### Matching a required maximum zone-centre phonon frequency without LO shift among crystals that contain molybdenum

Among 11 crystals that contain molybdenum, one with a maximum zone-centre phonon frequency without LO shift of 809.3 cm⁻¹, within 20.0 cm⁻¹, is sought. Calculations use PBE in Quantum ESPRESSO 7.5, one candidate per run.

Mean atomic mass is already known for each candidate:

```
candidate  structure  mean atomic mass (u)
MoO3       ReO3 type                 35.99
MoSb         WC type                108.86
MgMoPb2O6       I4/m                 63.06
TaMo            Cmmm                138.45
NiMo       CsCl type                 77.32
MoSiC2           R3m                 37.01
TiMo2         I4/mmm                 79.92
WMoSiN          Pmm2                 80.47
MoSi3C4         P3m1                 28.53
Sr2CaMoO6      Fm-3m                 40.73
WMoN2           P3m1                 76.95
```

In earlier results for crystals that contain molybdenum, the mean atomic mass and the maximum zone-centre phonon frequency without LO shift mostly move in opposite directions. A candidate with a higher mean atomic mass is therefore expected to have a lower maximum zone-centre phonon frequency without LO shift.

The search starts with TiMo2: maximum zone-centre phonon frequency without LO shift is 258.8 cm⁻¹.

MoSi3C4 follows, chosen for its lower mean atomic mass of 28.53 u. Result: 819.3 cm⁻¹.

With this result inside the tolerance, this crystal is the answer. The search ends.